Goal: a density of 12.164 g/cm³ for InAg2AuPd (R3m), within 0.020 g/cm³, by varying the biaxial strain in the (0001) plane. All runs use r2SCAN in VASP 6.6.1. Each run must use one of the following settings: -3.6, -2.4, -1.2 and 0 %.

A first run at 0 % yields 11.747 g/cm³. With the value too low, the search moves toward -1.2 % because stretching a crystal usually lowers its density. That run gives 11.868 g/cm³. The last two runs give a linear estimate of about -4.1 %, so the next run is at -3.6 %, the nearest available setting. It gives 12.153 g/cm³. This meets the target 12.164 g/cm³ within the tolerance. The search ends here, after three runs.